The band gap of SiO2 (P3_221) should come to 6.595 eV, within 0.004 eV. Runs with r2SCAN in the unnamed code search for the shear strain between [1-100] and [0001] that gives it. The only available settings are 0, +2.25, +4.5 and +6.75 %.

A first run at +2.25 % yields 6.589 eV. That is too low, and one run does not show which way to go, so a second run follows at +4.5 %: 6.546 eV. Turning to the other side, a run at 0 % gives 6.598 eV. This is within tolerance of the target, so the search ends.